# Setting the density of WO3 (P6/mmm) through the biaxial strain in the (11-20) plane

For WO3 (P6/mmm), a density of 6.499 g/cm³ is wanted, within 0.020 g/cm³. The biaxial strain in the (11-20) plane that gives it is found from PBEsol calculations in VASP. Only the settings -1, 0, +1 and +2 % are available for runs.

A first run at 0 % gives 6.382 g/cm³. -1 % is chosen next. The reason is that the current value is too low and stretching a crystal usually lowers its density. The run at -1 % gives 6.490 g/cm³. The result is close enough to 6.499 g/cm³, and the search is complete.